This search covers 10 crystals of space group P2/m that contain sulfur. We seek a bulk modulus of 62 GPa within 2 GPa. Each candidate is calculated in turn with PET-OMat-S in UPET. Known values of volume per atom from earlier calculations:

| candidate | volume per atom (Å³) |
|---|---|
| Pb6Te2SeS3 | 30.34 |
| Pb4TeSeS2 | 29.79 |
| Sn4Te2SeS | 29.47 |
| Pb3SeS2 | 28.08 |
| Ge3SeS2 | 21.03 |
| Pb4Te2SeS | 31.88 |
| ZnReS4 | 17.36 |
| Ge4Te2SeS | 24.25 |
| Li2HfNiS4 | 17.11 |
| FeReS4 | 15.04 |

The choice follows a trend from earlier results for crystals of space group P2/m that contain sulfur: where the volume per atom is larger, the bulk modulus is mostly lower. For Sn4Te2SeS, the first candidate, the bulk modulus is 46 GPa. Since this is too low, a crystal with a smaller volume per atom is taken next: Pb3SeS2, with a volume per atom of 28.08 Å³, which gives 50 GPa. By a straight line through the last two points, the target lies near a volume per atom of 23.91 Å³. We take Ge4Te2SeS, with 24.25 Å³, and obtain 49 GPa. For Ge4Te2SeS, the value went the wrong way. The volume per atom alone does not decide the result. We continue. Since the value is too low, we try Ge3SeS2. Its volume per atom of 21.03 Å³ is smaller. The result is 61 GPa. The tolerance is met. The search is complete after four runs.